**A step-by-step search among crystals of space group P-4m2 for a target minimum direct gap**

Here is our question. Which of 11 crystals of space group P-4m2 has a minimum direct gap of 2.201 eV, within 0.060 eV? We calculate the minimum direct gap for one candidate at a time, using TPSS in VASP. The structures used here were not relaxed with the same method. They were relaxed beforehand with PBEsol.

The mean atomic mass does not need to be calculated. The table below gives it for every candidate.

```
candidate  mean atomic mass (u)
ScAlN2                    24.99
KYCdN2                    53.69
AlGa2As3                  65.20
AlGa7N8                   39.19
Zn2SeS                    60.45
AlGa7As8                  69.65
CsYCdN2                   72.45
Cd3HgTe4                 131.03
RbYCdN2                   62.96
ZnCd3Te4                 114.13
ScNbO4                    33.64
```

The mean atomic mass is a good guide here. For crystals of space group P-4m2, earlier results show that a higher mean atomic mass mostly means a smaller minimum direct gap. We choose candidates with this in mind.

First we calculate KYCdN2. The result is 1.320 eV.

This falls short of the target. Next we look for a lower mean atomic mass. We take ScAlN2, whose mean atomic mass is 24.99 u. It yields 2.942 eV.

A straight line through the last two results puts the target at a mean atomic mass of about 38.10 u. Of the remaining candidates, AlGa7N8 comes nearest (39.19 u), and it gives 1.909 eV.

A linear estimate from the last two results places the target near a mean atomic mass of 35.18 u. The closest remaining candidate is ScNbO4, at 33.64 u, giving 2.227 eV.

This crystal fits. The search is over.